**Finding the share of Pd replaced by Li that gives Pd2Pt3 (R-3m) the wanted lattice parameter a**

For Pd2Pt3 (R-3m) I looked for the share of Pd replaced by Li that gives a lattice parameter a of 4.6596 Å, accepting a deviation of up to 0.0050 Å. The calculations were done with PBEsol in VASP 6.6.1. The settings open to me are 0, 25, 50, 75 and 100 %. Nothing in between can be run.

At 25 % the result is 4.7023 Å. This is above the target, but one run alone does not show the trend. The second run, at 50 %, gives 4.6742 Å. The direction was right, but the step was too short. The next run is at 100 %, with 4.6498 Å. A linear estimate from the last two points puts the target near 80 %. I ran the closest setting, 75 %, and got 4.6626 Å. This value is acceptable, and I stopped the search.